A target effective hole mass among crystals that contain indium

The search covers 11 crystals that contain indium, looking for an effective hole mass of 0.14 mₑ give or take 0.02 mₑ. Each candidate is calculated in turn, with rVV10 in the unnamed code.

The minimum direct gap of every candidate is already known from earlier calculations. The values are these.

| candidate | minimum direct gap (eV) |
|---|---|
| GaInSeS2 (Cmc2_1) | 1.10 |
| GaInS2 (P6_3mc) | 0.56 |
| InS (R-3m) | 0.33 |
| InB2PN2 (Cm) | 1.54 |
| In2ICl (Amm2) | 1.22 |
| ScInTe3 (Cmc2_1) | 0.41 |
| In2SiS3 (P-1) | 1.74 |
| InBiS3 (R3m) | 1.03 |
| InSbSe3 (R3m) | 0.57 |
| InGeSb3S7 (P3m1) | 0.55 |
| InF (rock salt) | 0.96 |

For crystals that contain indium, earlier results link a larger minimum direct gap with a larger effective hole mass in most cases. That trend steers the choice of candidate.

InBiS3 is calculated first and gives 0.65 mₑ. Since the value is too high, InS is chosen for its smaller minimum direct gap of 0.33 eV. Its result is 0.13 mₑ. That result meets the target of 0.14 mₑ, and the search stops after two runs.